This section describes a search among 13 crystals of space group Pm that contain nitrogen for a band gap of 1.371 eV (tolerance 0.100 eV). Candidates were calculated sequentially with r2SCAN+rVV10 in VASP. Prior to these calculations, the geometries were optimised with PBEsol. For all candidates, the mean atomic mass is available beforehand, as listed below.

| candidate | mean atomic mass (u) |
|---|---|
| ZrHfCN | 73.93 |
| Cs2Rb2NCl | 81.04 |
| Cs2K2NCl | 65.58 |
| Si2GeN4 | 26.40 |
| Zr2Hf2Nb2C3N3 | 66.94 |
| AlGa2BAs2N2 | 44.39 |
| YSc4AlIn2N8 | 39.84 |
| ScAlIn2N4 | 44.70 |
| AlIn2BN4 | 40.43 |
| Si3Ge2PbN8 | 39.20 |
| Si2Ge3SnN8 | 36.06 |
| Si3Ge2SnN8 | 32.88 |
| SiGe4SnN8 | 39.24 |

The choice of the next candidate draws on earlier results for crystals of space group Pm that contain nitrogen, in which a higher mean atomic mass was mostly accompanied by a smaller band gap.

The calculation for AlIn2BN4, the first candidate, gives 0.870 eV.

As the result falls short of the target, we turned to Si3Ge2SnN8, whose mean atomic mass is lower (32.88 u). The calculated value is 2.950 eV.

A linear estimate from the two most recent results places the target near a mean atomic mass of 38.61 u. The nearest remaining candidate is Si3Ge2PbN8, with 39.20 u, which yields 1.641 eV.

A straight line through the last two results puts the target at a mean atomic mass of about 40.50 u. Of the remaining candidates, YSc4AlIn2N8 comes closest (39.84 u), and it gives 1.294 eV.

This crystal meets the requirement, and no further candidates were examined.